A hunt through crystals of space group I-4m2 for a given formation energy

Candidate by candidate, MACE-MPA-0+D3(BJ) calculations in MACE test 14 crystals of space group I-4m2 for a formation energy within 0.100 eV/atom of −1.485 eV/atom.

The following table collects the mean nearest-neighbour distance of each candidate, as known from earlier calculations.

```
candidate   mean nearest-neighbour distance (Å)
BaCu4PbO4                                1.9846
Hf2SiPbO8                                1.8816
CdHg4S5                                  2.5589
HfSi2GeO8                                1.6961
BaSrCu4O4                                1.9818
Zr2TiSiO8                                1.7961
LaTaSiGeO8                               1.7940
AlGa4As5                                 2.4535
YScAl2N4                                 2.0313
ZrHfTi2O8                                1.8595
ZrGeO4                                   1.9428
CdHg4Te5                                 2.8391
ZrSiO4                                   1.8374
Ga3AsP2                                  2.3817
```

Earlier data on crystals of space group I-4m2 suggest that the mean nearest-neighbour distance and the formation energy rise together: a larger mean nearest-neighbour distance mostly comes with a higher formation energy. The choice of candidates follows this.

We begin with CdHg4S5, which gives −0.299 eV/atom. That is too high, so we pick a crystal with a smaller mean nearest-neighbour distance: Ga3AsP2, with 2.3817 Å. It gives −0.377 eV/atom. Since the value lies above the target, we choose YScAl2N4 for its smaller mean nearest-neighbour distance, 2.0313 Å. Its result is −1.463 eV/atom. The result meets the target of −1.485 eV/atom, so this crystal is the answer.